Matching a target minimum direct gap within crystals of space group R-3m

13 crystals of space group R-3m are candidates. Target minimum direct gap: 4.993 eV, within 0.100 eV. Each is calculated in turn with r2SCAN in GPAW.

Earlier calculations give the mean nearest-neighbour distance of each candidate:

```
candidate  mean nearest-neighbour distance (Å)
InAgO2                                  2.1098
BaHgO2                                  2.1567
SnCN2                                   1.5653
RbTaN2                                  2.3201
Cs4HgP2                                 3.0963
TlBiTe2                                 3.2287
Na4HgP2                                 2.6931
Pb2SeS                                  3.0155
NaN3                                    1.5018
NaSbN2                                  2.2378
CaP2C                                   1.9707
NaTlO2                                  2.3403
NaCuCl2                                 2.6233
```

Earlier results for crystals of space group R-3m show that those with a larger mean nearest-neighbour distance mostly have a smaller minimum direct gap. This guides the choice.

Start with RbTaN2. Its minimum direct gap is 2.119 eV. The value lies below the target, and a candidate with a smaller mean nearest-neighbour distance is taken: NaN3 (1.5018 Å), which gives 4.932 eV. It is within tolerance, so this is the crystal sought.